The strain normal to the plane of NbAl10W (P312) depends on the biaxial strain in the (0001) plane. We look for the biaxial strain in the (0001) plane that gives −0.4 %, within 0.1 %. For this we run PBE calculations in VASP. Only a fixed set of settings is available. These are -1.5, -0.75, +0.75 and +1.5 %.

We start at +1.5 %. The result is −0.8 %. The result so far is too low. We know that a crystal that is stretched in a plane usually gets thinner across it. So the next run uses −0.75 %. It gives 0.4 %. By a straight line through the last two points, the target lies at about +0.75 %. We run at +0.75 %, the nearest setting. This gives −0.4 %. This result matches −0.4 % within the tolerance. So the search is complete.